Among 9 films with (11-20) faces, one was sought with an ionisation energy of 4.60 eV, within 0.04 eV. The r2SCAN calculations, run in GPAW, took one candidate at a time. The calculations started from structures that had already been relaxed with PBEsol. For each candidate, the band gap was known from previous calculations. These values are collected in the following table.

| candidate | crystal structure | film | band gap (eV) |
|---|---|---|---|
| SiGe2Sn(11-20) | R3m | 4.1 Å, H-capped | 2.2 |
| Si2GeC(11-20) | P3m1 | 6.8 Å | 0.2 |
| Ga2InAs2P(11-20) | P3m1 | 8.1 Å | 1.4 |
| Si5Sn(11-20) | P3m1 | 4.0 Å, H-capped | 2.3 |
| Al2Ga4Sb3As3(11-20) | – | 8 Å, Sb at the surface | 0.7 |
| SiGe(11-20) | wurtzite | 3.9 Å, H-capped | 3.3 |
| GaAs(11-20) | wurtzite | 6.0 Å | 1.1 |
| GaSb(11-20) | wurtzite | 8.6 Å | 1.2 |
| PtTeSe(11-20) | P3m1 | 3.9 Å | 0.5 |

Among films with (11-20) faces, a larger band gap had mostly gone together with a higher ionisation energy in earlier results. The search made use of this.

The first candidate was GaAs(11-20), with an ionisation energy of 5.57 eV.

Too high, and the search moved to a smaller band gap, choosing Si2GeC(11-20) (0.2 eV), which gave 4.62 eV.

This was the crystal in question, since its value lay within the tolerance of the target.